## Screening crystals of three elements for a target band gap

In this exercise we look among 14 crystals of three elements for one with a band gap of 3.65 eV, within 0.20 eV. The band gap is calculated for one candidate at a time with PBEsol+D3 in GPAW 26.7.0. The structures entering these calculations come from an earlier relaxation with HSE06.

Below you find the mean atomic mass of each candidate, taken as known before the search starts.

| candidate | structure | mean atomic mass (u) |
|---|---|---|
| GaCuS2 | I-42d | 49.3 |
| Li2SnF6 | P321 | 27.4 |
| Al3GaP4 | Amm2 | 34.3 |
| AlCuTe2 | I-42d | 86.4 |
| ZnSnO3 | R3c | 46.4 |
| BaCu2O2 | I4_1/amd | 59.3 |
| Li2SiF6 | P321 | 17.3 |
| Bi2TeO2 | I4/mmm | 115.5 |
| BaLi2O2 | I4_1/amd | 36.6 |
| ZnSnAs2 | I-42d | 83.5 |
| Al5Sb3Te3 | Pmm2 | 80.3 |
| GaAgO2 | R-3m | 52.4 |
| InAgO2 | R-3m | 63.7 |
| Mg2PN3 | Cmc2_1 | 20.3 |

The choice of candidates is guided by earlier results for crystals of three elements, in which a higher mean atomic mass mostly comes with a smaller band gap. Our first choice is Al5Sb3Te3. Its band gap is 0.76 eV. The result lies below the target. Following the rule of thumb, we pick a crystal whose mean atomic mass is lower, namely ZnSnO3 (46.4 u), and obtain 1.35 eV. Since we are below the target, the next candidate should have a lower mean atomic mass. We choose Mg2PN3, whose mean atomic mass is 20.3 u, and get 3.70 eV. This crystal is therefore the one we were looking for, and the search ends here.